Among 11 crystals that contain aluminium, one with a density of 2.75 g/cm³ to within 0.20 g/cm³ was sought. Candidates were calculated one at a time with PET-OMAD-S in UPET. The table that follows gives the mean atomic mass of each candidate, known in advance.

| candidate | structure | mean atomic mass (u) |
|---|---|---|
| AlPt | P2_13 | 111 |
| Al3NiAg | P3m1 | 50 |
| Al4AsP3 | P-4m2 | 34 |
| Al2InSbAs2 | Imm2 | 73 |
| NbAl6W | Cmmm | 55 |
| AlCu6Sn | Pmm2 | 66 |
| Al3Ga5Sb3As5 | P3m1 | 73 |
| Li3Al2 | R-3m | 15 |
| ZnAl | R-3m | 46 |
| Al2AsN | P4/mmm | 36 |
| Mg2AlIn3S8 | R-3m | 48 |

Since, for crystals that contain aluminium, a higher mean atomic mass has mostly been found together with a higher density, this trend served as a guide for the choice. The first candidate is Al3NiAg, with a calculated density of 5.34 g/cm³. The value lies above the target. The search therefore moves to Al4AsP3, whose mean atomic mass of 34 u is lower, and obtains 2.72 g/cm³. Hence this crystal is the one being looked for, and no further candidates need to be examined.